**Step by step: screening films with (11-20) faces for their electron affinity**

The task is to pick, from 10 films with (11-20) faces, the one whose electron affinity is 2.460 eV within 0.040 eV. We work through the candidates one by one, using revPBE in GPAW. The geometry of each crystal comes from an earlier relaxation with PBEsol, a separate method. The following table collects the band gap of each candidate from earlier calculations.

| candidate | crystal structure | film | band gap (eV) |
|---|---|---|---|
| In3Sb2As(11-20) | P3m1 | 9.0 Å | 0.88 |
| Ga2SbAs(11-20) | R3m | 10.4 Å | 0.58 |
| BN(11-20) | wurtzite | 7.6 Å | 4.03 |
| Zn2TeS(11-20) | R3m | 8.1 Å | 2.00 |
| Mg2Zn2TeSe3(11-20) | – | 8 Å, Te at the surface | 2.51 |
| Si2GeSn(11-20) | R3m | 6.1 Å, H-capped | 1.55 |
| ZnHgS2(11-20) | P3m1 | 7.9 Å | 1.69 |
| MgZnHgS3(11-20) | P3m1 | 7.9 Å | 1.98 |
| Zn2PI(11-20) | R3m | 8.1 Å | 2.06 |
| MgZnSe2(11-20) | – | 8 Å, Se at the surface | 2.56 |

Earlier results tell us something helpful about films with (11-20) faces: those with a larger band gap mostly have a smaller electron affinity. We let this guide the search. First up is Zn2PI(11-20), for which we obtain 3.249 eV. The result is above the target. Following the rule of thumb, we move to a larger band gap and choose BN(11-20) (4.03 eV), which gives 2.471 eV. This lies within the tolerance, so the search ends with this crystal.